### BN (zinc blende): share of N replaced by As needed for a chosen shear modulus

This search looks for the share of N replaced by As that brings the shear modulus of BN (zinc blende) to 235.9 GPa, within 10.0 GPa, using PBEsol in Quantum ESPRESSO. We can run at 0, 25, 50, 75 and 100 %, nothing in between.

The first run, at 75 %, gives 148.2 GPa.
The value is below the target. A single run says nothing about direction, so 50 % is tried as well and gives 175.4 GPa.
The last step went the right way but not far enough, so the next run is at 0 %, further on. It gives 388.3 GPa.
Drawing a straight line through the last two results puts the target near 36 %. Next run at 25 %, the nearest available, gives 236.3 GPa.
Close enough to 235.9 GPa, and the search stops here.